Goal: a minimum direct gap of 0.691 eV, within 0.005 eV. Candidates: 8 crystals of space group P4/mmm that contain iodine. Method: PBEsol in the unnamed plane-wave code, one candidate per run. Known values of the mean atomic mass for all candidates:

| candidate | mean atomic mass (u) |
|---|---|
| RbKPb2I6 | 130 |
| Ba2NaTlI6 | 126 |
| KTlPb2I6 | 142 |
| NaTlPb2I6 | 140 |
| RbPbI2Br | 125 |
| CsKPb2I6 | 135 |
| RbTlPb2I6 | 147 |
| LaSc2S4I | 60 |

The rule for crystals of space group P4/mmm that contain iodine is simple. A higher mean atomic mass mostly comes with a larger minimum direct gap. So mean atomic mass guides the search.

1. We begin with RbKPb2I6 and get 1.192 eV.
2. Above the target. The next candidate, RbPbI2Br, has a lower mean atomic mass of 125 u. It gives 1.181 eV.
3. Too high. Next is LaSc2S4I, whose mean atomic mass is lower (60 u). The result is 0.688 eV.

This is the crystal we were looking for.